# Finding the biaxial strain in the (001) plane that gives ZnCr2O4 (spinel) the wanted volume per atom

I looked for the biaxial strain in the (001) plane that brings the volume per atom of ZnCr2O4 (spinel) to 10.112 Å³, within 0.020 Å³, using r2SCAN in the unnamed code. The calculations can only be done at -2.4, -1.2, 0, +1.2 and +2.4 %. Any answer has to come from that set.

At 0 %, the first calculation comes out at 10.337 Å³. The current value is too high, and stretching a crystal usually gives it more volume. That makes -1.2 % the sensible next step. It gave 10.224 Å³.

A straight line through the last two runs hits the target at about -2.4 %. The nearest setting available is -2.4 %, which gives 10.104 Å³. That meets the target: -2.4 % gives 10.104 Å³, against 10.112 Å³, after three runs.